Tuning the band gap of Sb4Te3Se3 (single layer) by changing the biaxial strain in its plane

In this example, the question is at which biaxial strain in its plane the band gap of Sb4Te3Se3 (single layer) reaches 0.44 eV, within 0.02 eV. To answer it, we run calculations with PBE+D3(BJ) in CP2K. Keep in mind that runs can only be done at the following settings: 0, +1.5, +3 and +4.5 %.

The first calculation, at +1.5 %, gives 0.58 eV.

That is too high. With only one run, we do not yet know which way to go, so a second run is made at +4.5 %. It gives 0.33 eV.

A straight line through the last two runs reaches the target at about +3.2 %. The nearest available setting is +3 %, which gives 0.45 eV.

Here the search is complete: +3 % gives 0.45 eV, which meets the target. In total, three runs were needed.